Locating a prescribed band gap within crystals of space group C2/m

Which of 13 crystals of space group C2/m has a band gap of 2.72 eV, within 0.20 eV? The band gap is calculated with HSE06 in the unnamed code, one candidate at a time.

The candidates and their known mean atomic masses:

```
candidate	mean atomic mass (u)
In2S3	65
Ba2Na4SrCaBi4	111
Pb7Se2S5	126
LaGa2Ag3O6	58
SnPb3Te4	156
Sn5PbS6	83
BaW2S6	77
NbAlO4	31
Ni3Sn4	93
VMoSi4	43
MnRu5Sn6	106
Mg6Se5S	48
Ba2LaNbO6	60
```

Among crystals of space group C2/m, a higher mean atomic mass has mostly gone with a smaller band gap in earlier results. The search uses this as a guide.

First, Pb7Se2S5 is calculated. Result: 0.82 eV. The result falls short of the target. Next comes Sn5PbS6, whose mean atomic mass is lower at 83 u. Result: 0.00 eV. Sn5PbS6 moved the value away from the target. The mean atomic mass is therefore not the only factor, and the search continues. Since the value is below the target, the search moves to a lower mean atomic mass. NbAlO4, at 31 u, yields 5.22 eV. A straight line through the two latest results gives a mean atomic mass of about 56 u. LaGa2Ag3O6 comes nearest with 58 u, and its result is 2.25 eV. Too low. A crystal with a lower mean atomic mass is chosen, Mg6Se5S (48 u), and gives 2.78 eV. The crystal meets the criterion, so no further candidate is needed. Total: five runs.